Using VASP with r2SCAN+rVV10, I determine which of 13 crystals that contain indium has a band gap of 2.89 eV, to within 0.10 eV, by calculating one candidate after another. All structures used here had first been relaxed with PBEsol.

Known beforehand is the mean atomic mass of each candidate, as listed here:

<table>
<tr><th>candidate</th><th>structure</th><th>mean atomic mass (u)</th></tr>
<tr><td>YIn2Cu3O6</td><td>C2/m</td><td>50.43</td></tr>
<tr><td>Ga4In</td><td>P4/nbm</td><td>78.74</td></tr>
<tr><td>Sc3InO6</td><td>Cm</td><td>34.57</td></tr>
<tr><td>In4SiPb</td><td>R3m</td><td>115.76</td></tr>
<tr><td>GaInO3</td><td>R3c</td><td>46.51</td></tr>
<tr><td>VInO4</td><td>I4_1/a</td><td>38.29</td></tr>
<tr><td>In4AsP3</td><td>P3m1</td><td>78.39</td></tr>
<tr><td>GaIn3Se4</td><td>I422</td><td>91.26</td></tr>
<tr><td>AlInP2</td><td>P3m1</td><td>50.94</td></tr>
<tr><td>Sc2GaInO6</td><td>P-6m2</td><td>37.04</td></tr>
<tr><td>YScInN3</td><td>P3m1</td><td>48.45</td></tr>
<tr><td>In2SbP</td><td>P3m1</td><td>95.59</td></tr>
<tr><td>In3As2P</td><td>P3m1</td><td>87.55</td></tr>
</table>

Earlier results for crystals that contain indium show that those with a higher mean atomic mass mostly have a smaller band gap. I use this to guide the choice of the next candidate.

The first candidate is Ga4In, which gives 0.00 eV.

Since the result falls short of the target, I choose Sc3InO6, with a lower mean atomic mass of 34.57 u. It yields 4.17 eV.

Drawing a straight line through the last two results gives a mean atomic mass of about 48.13 u for the target. Of those left, YScInN3 is closest, at 48.45 u. The result is 1.56 eV.

A straight line through the last two results puts the target at a mean atomic mass of about 41.38 u. Among the remaining candidates, VInO4 comes nearest (38.29 u). It gives 2.00 eV.

Too low. The next candidate has a lower mean atomic mass: Sc2GaInO6 (37.04 u). The result is 2.95 eV.

With this crystal the target is met, and I end the search after five runs.